Adjustment of biaxial strain in the (001) plane for a prescribed density of CdTe (zinc blende)

The biaxial strain in the (001) plane at which the density of CdTe (zinc blende) comes to 6.121 g/cm³, within 0.005 g/cm³, is sought. Calculations were performed with LDA in GPAW. No settings other than 0, +1, +2 and +3 % were considered in the calculations.

The first run, at +1 %, gives 6.084 g/cm³.

The next run used 0 %, which gave 6.121 g/cm³. This setting was chosen on the side indicated by physics, since stretching a crystal usually lowers its density and the preceding value was too low. The target 6.121 g/cm³ is thereby reached within the tolerance, and no further runs were made.